Among 9 crystals that contain nitrogen, a crystal is sought whose density equals 5.5 g/cm³ to within 0.1 g/cm³. Candidates are calculated one after the other with MACE-MPA-0+D3(BJ) in MACE 0.3.16. The known mean atomic masses of the candidates are listed in the table below.

| candidate | structure | mean atomic mass (u) |
|---|---|---|
| YAlN2 | P3m1 | 35.98 |
| GaAlN2 | Pm | 31.18 |
| ScAlInN3 | Imm2 | 38.13 |
| Zr3Si3N8 | P-6 | 33.57 |
| Ta3NbN4O4 | Cm | 62.98 |
| Si3Ge3N8 | P-6 | 29.59 |
| Ga2PN | Pmn2_1 | 46.11 |
| InAlN2 | Pmn2_1 | 42.45 |
| YScInN3 | Imm2 | 48.45 |

Among crystals that contain nitrogen, a higher mean atomic mass has mostly gone with a higher density in earlier results, and the search makes use of this. Starting with YScInN3, the calculation gives a density of 6.3 g/cm³. As the value exceeds the target, the next candidate is chosen with a lower mean atomic mass. This is InAlN2 (42.45 u), which yields 5.5 g/cm³. The search is complete, since this crystal meets the target, 5.5 g/cm³.